We ask at which biaxial strain in the (001) plane the volume per atom of NbVO4 (Cmmm) reaches 10.82 Å³, within 0.01 Å³, and answer with PBEsol calculations in Quantum ESPRESSO. Runs are available at 0, +0.75, +1.5 and +2.25 % and at no other setting.

At 0 %, the first calculation yields 10.74 Å³. With the value too low, the study turns to the side that the physics favours, because stretching a crystal usually gives it more volume. It runs +0.75 % and obtains 10.82 Å³. That meets the target of 10.82 Å³ within the tolerance, and the search stops after two runs.